Setting the strain along [0001] under uniaxial stress to get the target transverse strain for TiS2 (CdI2 type)

The question was what strain along [0001] under uniaxial stress brings the transverse strain of TiS2 (CdI2 type) to 0.06 %, give or take 0.01 %. I searched for the answer with r2SCAN+D3(BJ) in GPAW. I can't choose the setting freely. The runs can be done at -2, -1, +1 and +2 % and at no other values.

The first calculation was at +1 %. It came out at -0.07 %. The value so far was too low. Since a crystal that is stretched in one direction usually shrinks across it, I knew which side to go to, and the next run at -2 % gave 0.14 %. The last two runs, joined by a straight line, point to about -0.9 %. I went with -1 %, the closest I could do, which gave 0.06 %. With 0.06 % at -1 %, the target of 0.06 % is met. Altogether that was three runs.